Among 15 crystals of four elements, we look for one with a maximum zone-centre phonon frequency without LO shift of 252.9 cm⁻¹, to within 20.0 cm⁻¹. Candidates are calculated one after another with PET-MAD-S 1.6 in UPET. From earlier calculations, the candidates have the following bulk moduli:

```
candidate            bulk modulus (GPa)
CsGeI2Cl (P4/mmm)                  21.4
AlGa4InAs6 (P3m1)                  62.6
Zn2HgTe2Se (P3m1)                  46.3
Cs2AuAsCl6 (P4/mmm)                27.1
MgGeCS (Pmm2)                      90.5
CaZn2AsP (P2/m)                    58.4
La4ZnHgSe8 (I-4)                   44.5
HfTaVC3 (C2/c)                    239.8
ZrHfGeN (R3m)                     166.7
Zn3Hg3Te4Se2 (P3m1)                44.8
MgZn2BeS4 (R3m)                    72.4
HfTa2Nb4N7 (Cm)                   258.2
Ga5InSb4As2 (P3m1)                 52.0
Cu2AgPSe4 (I-42m)                  60.7
HfTi2CN2 (Imm2)                   244.4
```

The choice of candidate rests on a trend from earlier results for crystals of four elements. Those with a higher bulk modulus mostly show a higher maximum zone-centre phonon frequency without LO shift.

The first candidate is Zn2HgTe2Se, with a maximum zone-centre phonon frequency without LO shift of 191.9 cm⁻¹.

Too low, so we move to a higher bulk modulus. For MgZn2BeS4, with 72.4 GPa, the result is 612.2 cm⁻¹.

Linear estimate for the bulk modulus: about 50.1 GPa. The nearest remaining candidate, Ga5InSb4As2 at 52.0 GPa, gives 256.2 cm⁻¹.

This is the crystal sought. It was found after three runs.